Target mean nearest-neighbour distance for SnPb (I-4m2): scan of pressure

Sought: the pressure at which SnPb (I-4m2) has a mean nearest-neighbour distance of 3.14 Å, within 0.01 Å. Calculations with PBE in GPAW. Only the settings 0, 1, 2 and 4 GPa are available for runs.

At 0 GPa: 3.16 Å.
As pressure usually brings the atoms closer together, a value that is too high points to 1 GPa. That run gives 3.13 Å.
The search is complete after two runs, as this result lies within tolerance.
Interpolation between runs puts exactly 3.14 Å at about 0.67 GPa.